**Tuning the volume per atom of MoSi4C5 (P3m1) by strain along [11-20] under uniaxial stress**

At which strain along [11-20] under uniaxial stress does MoSi4C5 (P3m1) have a volume per atom of 10.89 Å³, within 0.01 Å³? We answer this question with PET-OMAD-S calculations in UPET 0.3.1. We can only run the calculations at 0, +0.8, +1.6 and +2.4 %.

We begin with a run at 0 %, which gives 10.79 Å³. So far the result is too low. We know that stretching a crystal usually gives it more volume. This points to +0.8 %, which yields 10.85 Å³.

The last two runs suggest, by a straight line, that the target lies at about +1.33 %. We therefore run at +1.6 %, the closest available choice, and get 10.89 Å³. The search stops here, with three runs in total, because this value matches 10.89 Å³ closely enough.